The question addressed here is which of 10 crystals that contain gallium has a band gap of 2.4 eV, within 0.1 eV. The band gap is calculated for one candidate at a time with revPBE in SIESTA. The table below lists the volume per atom of every candidate, taken from earlier calculations.

| candidate | structure | volume per atom (Å³) |
|---|---|---|
| AlGa5P6 | Cm | 21.6 |
| GaCuAg5Sn | Pmm2 | 18.4 |
| GaIn2SbAs2 | Imm2 | 30.9 |
| GaAl3N4 | P3m1 | 11.1 |
| LuGaSn | Imma | 24.2 |
| Y3GaN4 | P-43m | 17.0 |
| AlGa3O6 | R3 | 10.0 |
| ScAlGa2N4 | P-42m | 12.4 |
| GaB2As3 | Imm2 | 17.3 |
| GaBSb2 | P3m1 | 24.8 |

In crystals that contain gallium, a larger volume per atom has usually been associated with a smaller band gap. This observation, limited to crystals that contain gallium, guides the order in which candidates are examined. For GaCuAg5Sn, the first candidate, the band gap is found to be 0.0 eV. This result is too low, so a crystal with a smaller volume per atom is taken next: AlGa3O6, whose volume per atom is 10.0 Å³. It gives 2.8 eV. The last two results, taken along a straight line, suggest a volume per atom near 11.2 Å³. Among those not yet calculated, GaAl3N4 comes closest at 11.1 Å³. Its result is 3.2 eV. Against the expectation from the rule of thumb, GaAl3N4 gives a value further from the target. The volume per atom is therefore not the sole factor, and the search proceeds. As the result is too high, Y3GaN4 is chosen next, its volume per atom of 17.0 Å³ being larger. It produces 0.5 eV. A linear estimate from the last two results puts the target near a volume per atom of 12.8 Å³. Of the candidates still available, ScAlGa2N4, at 12.4 Å³, is closest, and its calculation yields 2.4 eV. The value lies within the tolerance of the target, and the crystal sought has been identified after five runs.